Which of the 12 crystals of space group P4/mmm has a density of 5.951 g/cm³, to within 0.100 g/cm³? The density is calculated for one candidate at a time with MACE-MPA-0 in MACE 0.3.16. Below, the candidates are listed together with their mean atomic mass, which is known beforehand.

| candidate | mean atomic mass (u) |
|---|---|
| TiCu9Pt2 | 84 |
| BaCaRu2O6 | 48 |
| TaNbV2C4 | 53 |
| SrAsNO2 | 42 |
| SrHf3O6 | 72 |
| WGeO4 | 53 |
| Al5Ni4Pt | 56 |
| CaZrSeO2 | 48 |
| MnFe3N | 47 |
| RbLaSi2O6 | 38 |
| CaRu2PbO6 | 55 |
| CoRuSn4 | 106 |

The search draws on a trend seen in earlier results for crystals of space group P4/mmm, where a higher mean atomic mass mostly comes with a higher density.

The calculation for TiCu9Pt2, the first candidate, yields a density of 10.735 g/cm³.

Too high. The next choice is RbLaSi2O6, whose mean atomic mass of 38 u is lower, and it yields 5.940 g/cm³.

This crystal meets the target of 5.951 g/cm³, which concludes the search after two runs.